Finding the share of Nb replaced by Ta that gives NbP (I4_1md) a wanted volume per atom

At which share of Nb replaced by Ta does the volume per atom of NbP (I4_1md) reach 16.09 Å³, within 0.01 Å³? To answer this, calculations with PET-OMat-S in UPET are run at several settings. Runs can be made at 0, 25, 50, 75 and 100 %, but not at values in between or beyond these.

A first calculation at 50 % returns 16.04 Å³.

The value so far lies below the target. Since one run cannot show the direction to go, we try 25 % next and obtain 16.09 Å³. With this result inside the tolerance, the search stops, having taken two runs in total.